This search looks for the strain along [100] under uniaxial stress at which the minimum direct gap of Ba3In2O6 (I4/mmm) hits 2.828 eV to within 0.004 eV, using mTASK as implemented in VASP. The atomic positions and cell shapes used here were obtained earlier with r2SCAN. Runs are possible only at -1.5, -0.75, 0, +0.75 and +1.5 %.

We start at -0.75 % and get 2.881 eV. That is too high, and a single run does not tell us which way to go, so we make a second run at +0.75 %. It gives 2.842 eV.

The linear estimate from the two latest results is about +1.29 %. At +1.5 %, the nearest available setting, the result is 2.827 eV. The result lies within the tolerance, and we stop the search at this point.